The runs below search 12 crystals that contain potassium for one with a band gap of 6.99 eV, within 0.30 eV. Candidates are taken in turn, and each is calculated with HSE06@PBE in GPAW. The geometries come from an earlier relaxation with PBEsol and were kept as they were for the present calculations. For every candidate, the mean atomic mass is known in advance and is listed in the following table.

| candidate | structure | mean atomic mass (u) |
|---|---|---|
| K3Sb | P6_3/mmc | 59.8 |
| K2SnPbIBr5 | Pmmm | 93.1 |
| KYSe2 | R-3m | 71.5 |
| KPbBr3 | cubic perovskite | 97.2 |
| CsKICl | P4/mmm | 83.6 |
| CsKAgSbCl6 | F-43m | 61.4 |
| K2PdSe2 | Immm | 68.5 |
| K2HfF6 | C2/c | 41.2 |
| RbKMg2F6 | P4/mmm | 28.7 |
| K4Cl3F | Pm-3m | 35.2 |
| KHSO4 | P2_1/c | 19.5 |
| K3BrO | Pm-3m | 42.6 |

Earlier results for crystals that contain potassium show that those with a higher mean atomic mass mostly have a smaller band gap, and this guided the choice of candidates.

For KHSO4, the first crystal tried, the result is 7.54 eV.

Being above the target, this calls for a higher mean atomic mass. The next candidate is therefore RbKMg2F6, whose mean atomic mass of 28.7 u leads to 9.55 eV.

The result for RbKMg2F6 moved away from the target, against the rule of thumb, which shows that the mean atomic mass is not all that matters. The search continues from here. Being above the target, this calls for a higher mean atomic mass. The next candidate is therefore K3BrO, whose mean atomic mass of 42.6 u leads to 2.44 eV.

A linear estimate from the last two results suggests a mean atomic mass of about 33.7 u. Among the crystals not yet calculated, K4Cl3F is the closest, at 35.2 u, and its result is 6.80 eV.

This crystal is the one that was looked for, and the search stopped here.